A crystal with a specified band gap from among crystals that contain lithium

Among 11 crystals that contain lithium, we searched for one with a band gap of 0.6 eV, within 0.1 eV, calculating one candidate at a time with ABINIT 10.8.3 at the AM05 level. The crystal structures used in these calculations had previously been relaxed at the PBEsol level.

The mean atomic mass of each candidate, which was already known, is listed in the following table.

```
candidate,mean atomic mass (u)
LiBeSb (P4/nmm),45.9
Li2GaPd (F-43m),47.5
LiAlO2 (R-3m),16.5
LiBeP (P4/nmm),15.6
LiInO (P4/mmm),45.9
Li2NbAgO4 (P-6m2),34.8
LiBeAs (P4/nmm),30.3
Li2S (antifluorite),15.3
Li2PdSb (F-43m),60.5
LiNbO3 (C2/m),29.6
LiNbO2 (P6_3/mmc),33.0
```

Since earlier results for crystals that contain lithium show that a higher mean atomic mass mostly goes with a smaller band gap, the candidates are chosen with this in mind.

1. The first candidate is Li2PdSb, with a calculated band gap of 0.0 eV.
2. As the result is too low, Li2GaPd was taken next because of its lower mean atomic mass, 47.5 u, and it gives 0.0 eV.
3. The value lies below the target, and the next candidate, LiBeSb, has a lower mean atomic mass of 45.9 u. It yields 0.6 eV.

The search therefore ends with this crystal, which is the one that was sought.